**Adjusting pressure to reach a target volume per atom in GeSe2 (I-42d)**

The task is to find the pressure that brings the volume per atom of GeSe2 (I-42d) to 22.847 Å³ within 0.200 Å³. To this end, calculations were performed with r2SCAN in the unnamed plane-wave code. Only the settings 0, 2, 4, 6 and 8 GPa are open to calculation in the present work.

The initial run was made at 4 GPa and produced 24.203 Å³. The value obtained so far is too high. Since pressure lowers the volume per atom, the next run was made at 6 GPa, which gives 23.180 Å³. The last step went in the right direction but not far enough, so the next run was made further on, at 8 GPa. It gave 22.393 Å³. The available settings do not permit a result within the tolerance. The results for 6 GPa and 8 GPa, which are adjacent, bracket the target of 22.847 Å³ without either falling inside the tolerance. The setting 6 GPa comes nearest, with 23.180 Å³, and linear interpolation gives an estimate of about 6.8 GPa for the target.

A summary of every run described above follows, listed in the order in which the runs were completed.

| pressure (GPa) | volume per atom (Å³) |
|---|---|
| 4 | 24.203 |
| 6 | 23.180 |
| 8 | 22.393 |